Question: which of 8 crystals that contain scandium reaches an effective electron mass of 1.259 mₑ, within 0.050 mₑ? I compute candidates one by one using mBJ in VASP 6.6.1. The crystal structures were relaxed beforehand with HSE06.

Known minimum direct gaps from earlier calculations, one per candidate:

```
candidate,structure,minimum direct gap (eV)
LuScNb2O8,I-4m2,4.49
Sc2AlInN4,P4mm,1.37
YSc2InN4,P4mm,1.37
LaY2Sc3O9,Cm,4.64
LiScO2,R-3m,6.22
LuScAs2O8,I-4m2,5.19
LuScTa2O8,I-4m2,5.03
ScAuO2,R-3m,2.62
```

Earlier results for crystals that contain scandium show that those with a larger minimum direct gap mostly have a larger effective electron mass. I use this to guide the choice.

Starting with LaY2Sc3O9, I obtain 1.436 mₑ. The result is above the target. Next is LuScNb2O8, whose minimum direct gap is smaller at 4.49 eV. It gives 1.259 mₑ. That puts it within the tolerance of the target, so this is the crystal sought, found after two runs.